We seek the biaxial strain in the (001) plane at which YGa3 (Cu3Au type) has a minimum optical phonon frequency of 41 cm⁻¹ (tolerance 2 cm⁻¹). The minimum optical phonon frequency is calculated with PET-MAD-S 1.6, using UPET 0.3.1. Calculations can only be run at the following settings: -3, -2, -1 and 0 %.

At -3 % the result is 21 cm⁻¹. Since the first run was already at an end of the range and came out too low, all remaining settings lie on one side. -2 % is next and gives 41 cm⁻¹. This falls within the tolerance, which ends the search.